Which biaxial strain in the (0001) plane brings the strain normal to the plane of GaInAs2 (P3m1) to 0.355 % within 0.070 %? r2SCAN runs in the unnamed code decide it. Settings other than -1.6, -0.8, +0.8 and +1.6 % cannot be run.

First run at +1.6 %: −0.676 %. The result so far is too low, and a crystal that is stretched in a plane usually gets thinner across it. +0.8 % is therefore next and gives −0.342 %. The last two points, joined by a straight line, give about −0.87 %. Closest available is −0.8 %, giving 0.352 %. This lies within tolerance. No further runs are needed.